At which share of Cd replaced by Mg does the mean nearest-neighbour distance of CdO (rock salt) reach 2.186 Å, within 0.020 Å? Calculations with MACE-MPA-0 in MACE answer this. Runs can only be done at 0, 25, 50, 75 and 100 %. Nothing in between is available.

At 50 %, the first calculation yields 2.288 Å. This is too high, and a single run does not show which way to go. A second run at 100 % gives 2.128 Å. A straight line through the two latest runs crosses the target at about 82 %. The run at 75 %, nearest to this, gives 2.221 Å. The target lies between the results for 75 % and 100 %, two neighbouring settings, but neither result is within the tolerance. The closest is 75 %, with 2.221 Å. A straight line between the two results reaches 2.186 Å at about 84 %.

For reference, the runs are collected here in the order in which they were carried out.

```
share replaced (%),mean nearest-neighbour distance (Å)
50,2.288
100,2.128
75,2.221
```